We calculate the ionisation energy of 10 films that contain nitrogen one by one with PBE in GPAW 26.7.0 until one reaches 3.8 eV within 0.1 eV. For each candidate, the band gap is already known from earlier calculations:

\begin{tabular}{lrrr}
\hline
candidate & crystal structure & film & band gap (eV) \\
\hline
Al2In2P3N(11-20) & – & 8 Å, N at the surface & 0.82 \\
Sc2Al2InN5(110) & C2/m & 11.7 Å & 0.68 \\
AlBN2(11-20) & – & 7 Å, N at the surface & 2.46 \\
ZnSiN2(11-20) & R3m & 7.6 Å & 1.21 \\
AlCuNCl(11-20) & P3m1 & 4.9 Å & 1.00 \\
Sc2AlN3(001) & Immm & 9.2 Å & 0.95 \\
AlN(110) & zinc blende & 9.3 Å & 2.56 \\
Ga2PN(11-20) & R3m & 3.6 Å & 2.49 \\
ZrWN2O2(010) & Pc & 5.1 Å & 2.23 \\
B2AsN(010) & C2/m & 5.3 Å & 0.28 \\
\hline
\end{tabular}

Earlier results for films that contain nitrogen show that those with a larger band gap mostly have a higher ionisation energy. This guides the choice of candidates. The first candidate is Sc2AlN3(001), and its ionisation energy comes out as 3.3 eV. We continue with ZnSiN2(11-20), whose band gap is larger at 1.21 eV, because the last result is too low. This yields 5.5 eV. From a linear estimate through the last two results, the target lies at a band gap of about 1.01 eV. The closest remaining crystal, AlCuNCl(11-20) (1.00 eV), gives 5.0 eV. After three runs, the search ends without a match. The results so far and the rule that guides the search place the wanted crystal at a band gap between 0.95 eV and 1.00 eV, yet none of the untried candidates falls in this range. The closest result is that of Sc2AlN3(001), at 3.3 eV.